**Finding the biaxial strain in the (001) plane at which NiPdTe4 (P2/m) reaches a target volume per atom**

For NiPdTe4 (P2/m), the aim is to find the biaxial strain in the (001) plane at which the volume per atom comes to 23.175 Å³, within 0.080 Å³, using PBE+D3(BJ) calculations in VASP. Only the settings -3, -1.5, 0, +1.5 and +3 % were available for the runs.

The first run, at −1.5 %, gives 22.437 Å³. It is known that stretching a crystal usually gives it more volume. With the present value too low, the next run therefore uses 0 %, which yields 22.830 Å³. Drawing a straight line through the last two results puts the target at about +1.3 %, so the next run is at +1.5 %, the nearest setting available. It gives 23.229 Å³. Since this result is close enough to the target of 23.175 Å³, the search ends.

For reference, every run discussed in this section is collected in the following table in chronological order.

```
strain (%)  volume per atom (Å³)
−1.5                      22.437
0                         22.830
1.5                       23.229
```